Our task is to find, among 16 crystals that contain zinc, a crystal with a transverse speed of sound of 1.9 km/s, within 0.1 km/s. Each candidate is calculated in turn with r2SCAN, using the unnamed plane-wave code.

For each candidate the mean atomic mass is already known, as the following table shows.

```
candidate	mean atomic mass (u)
ZnGeAs2 (I-42d)	72
TiZnO3 (Pna2_1)	32
ZnTe2O5 (Pbcn)	50
ZnSe (wurtzite)	72
ZnAg2SnS4 (I-42m)	66
ZnAlGaSe4 (I-4)	68
ZnAlGaO4 (Imma)	32
ZnBe3SeS3 (R3m)	33
Zn3CdO4 (P-43m)	47
HgZnTe2 (P6_3mc)	130
ZnHgS2 (P6_3mc)	83
ZnAl2Se4 (I-4)	62
TiZn3 (Cu3Au type)	61
ZnCd3Te2Se2 (Cmm2)	102
ZnCdHgO3 (C2/m)	71
ZnGa2SiAs4 (I-42m)	67
```

Our choice is guided by earlier results for crystals that contain zinc, in which a higher mean atomic mass mostly went along with a lower transverse speed of sound. For the first candidate, ZnAlGaSe4, the transverse speed of sound comes to 2.4 km/s. This is too high, so a crystal with a higher mean atomic mass is chosen next: ZnHgS2, with a mean atomic mass of 83 u. It gives 1.9 km/s. This crystal thus meets the target of 1.9 km/s within the tolerance, and the search is complete after two runs.